The question here is which of 10 crystals of space group P2/m has a mean nearest-neighbour distance of 2.64 Å, within 0.03 Å. We calculate the mean nearest-neighbour distance for one candidate at a time, using PBEsol in the unnamed plane-wave code.

The table below lists the mean atomic mass of each candidate, which is already known.

| candidate | mean atomic mass (u) |
|---|---|
| HfVMo2 | 105.33 |
| LiVI2F | 66.14 |
| MgCoPt2O4 | 67.17 |
| Fe9CoPt2 | 79.31 |
| ZrVMo2 | 83.52 |
| ZrHfW2O8 | 63.78 |
| ZrNbMo2 | 94.01 |
| TaNbW2 | 160.38 |
| Cr3CoAs4 | 64.33 |
| WMo3N4 | 65.96 |

To choose among the candidates, we relied on a trend seen in earlier results for crystals of space group P2/m: a higher mean atomic mass mostly comes with a larger mean nearest-neighbour distance. The first candidate is Cr3CoAs4, and its mean nearest-neighbour distance comes out as 2.43 Å. Too low, so we move to a higher mean atomic mass. The candidate ZrVMo2 has 83.52 u and gives 2.66 Å. This crystal therefore meets the requirement, which completes the search after two runs.